Searching crystals of space group Cmc2_1 for a target minimum direct gap

This exercise looks for a minimum direct gap of 1.495 eV, within 0.200 eV, among 14 crystals of space group Cmc2_1. Candidates are run one after the other with PBE in GPAW.

The table below lists the volume per atom of each candidate from earlier calculations.

```
candidate  volume per atom (Å³)
Si5Ge                     22.57
Na2S3                     21.91
CdPb2As2                  28.58
SiSb2O5                   14.11
Hf2N2O                    20.59
SrMgF4                    13.95
Zn3Te2Se                  27.28
Cs2PbO3                   23.61
Al3PN2                    13.31
AlB2N3                     7.33
Si2P2O                    19.02
MgTi2O5                   11.67
HfSiTe4                   30.67
Ge3N2O3                   11.23
```

Within crystals of space group Cmc2_1, earlier results show that the minimum direct gap is mostly smaller when the volume per atom is larger. Candidates are chosen with this in mind. First we calculate Si2P2O: the minimum direct gap is 1.717 eV. The value is too high. Na2S3, with a larger volume per atom of 21.91 Å³, comes next and gives 1.312 eV. With this result the target of 1.495 eV is met, and the search among the crystals is complete.